# Searching crystals that contain vanadium for a target volume per atom

Among 14 crystals that contain vanadium, one with a volume per atom of 16.959 Å³ to within 0.300 Å³ is sought. Each candidate in turn is calculated with PBE+D3(BJ) in VASP.

Below, each candidate is listed with its mean atomic mass, which is already known.

| candidate | structure | mean atomic mass (u) |
|---|---|---|
| VAsTe2Se2 | P2/m | 89.83 |
| ScVSe2O2 | P-6m2 | 47.64 |
| VBiP2Br2 | P-6m2 | 80.28 |
| V2TeSe3 | P3m1 | 77.73 |
| HfNbVS6 | P3m1 | 57.19 |
| VMoS4 | Pmma | 45.86 |
| V2Sn3Se2S8 | P3m1 | 58.16 |
| VReTe3S | P3m1 | 108.67 |
| VWMo2Se8 | P-6m2 | 88.20 |
| VGaSe2S2 | Pm | 57.12 |
| VW3S8 | Pmm2 | 71.58 |
| VSbP2Br2 | P-6m2 | 65.74 |
| VW3Se4S4 | P3m1 | 87.22 |
| TiVMo2Te8 | Pm | 109.29 |

The choice of candidates rests on earlier results for crystals that contain vanadium: in these, a higher mean atomic mass usually comes with a larger volume per atom.

For VReTe3S, the first candidate, the calculated volume per atom is 21.139 Å³. This is too high, so a crystal with a lower mean atomic mass comes next: V2TeSe3, with a mean atomic mass of 77.73 u. It gives 19.975 Å³. Too high a result calls for a lower mean atomic mass. The choice falls on VGaSe2S2, whose mean atomic mass is 57.12 u, and it gives 19.457 Å³. The value exceeds the target, so the search moves to a lower mean atomic mass, taking VMoS4 (45.86 u). Its result is 16.758 Å³. With this result the search is complete after four runs, and this crystal is the one sought.